This section finds, by PBE calculations in CP2K, the biaxial strain in the (100) plane at which the density of HfWO5 (Pm) comes within 0.020 g/cm³ of 7.348 g/cm³. Calculations are available only at 0, +1, +2 and +3 %.

The first run, at +2 %, gives 7.392 g/cm³. It is known that stretching a crystal usually lowers its density. As the value so far is too high, the search continued with +3 %. The result was 7.305 g/cm³. Neither +2 % nor +3 % gives a result within the tolerance, although the target 7.348 g/cm³ lies between their results and no setting lies between them. The better of the two is +3 %, at 7.305 g/cm³. The linear estimate for the target is about +2.5 %.